Identification of a crystal with a specified minimum direct gap among crystals of four elements

The minimum direct gap of 10 crystals of four elements is computed candidate by candidate at the r2SCAN level in GPAW until a value of 4.8 eV within 0.1 eV is obtained. The geometries used here were obtained from an earlier relaxation with PBE. For every candidate, the mean atomic mass is already available and is listed below.

```
candidate	structure	mean atomic mass (u)
Ba2NaLiP2	P-62m	61.09
Ga2Tl2Te3Se	Fmm2	126.25
Si2GeCO8	P3	22.40
Li4ZnCd3As4	P-43m	60.84
BaZnAsF	P4/nmm	74.16
BaCa2AsP	P4mm	64.68
HfCd2SiN4	Pc	60.93
Sr2ZrTiO6	P4/mmm	41.03
Cs4VInP4	I222	82.13
Sc2AlInN4	Cmmm	35.97
```

In previous results for crystals of four elements, the mean atomic mass and the minimum direct gap tend to move in opposite directions, so a higher mean atomic mass is taken to indicate a smaller minimum direct gap when candidates are selected. Calculation of the first candidate, Li4ZnCd3As4, gives 0.5 eV. The value falls short of the target, so a candidate with a lower mean atomic mass is chosen. For Si2GeCO8 (22.40 u), 4.8 eV is obtained. The target of 4.8 eV is thus met by this crystal, and no further candidates were examined.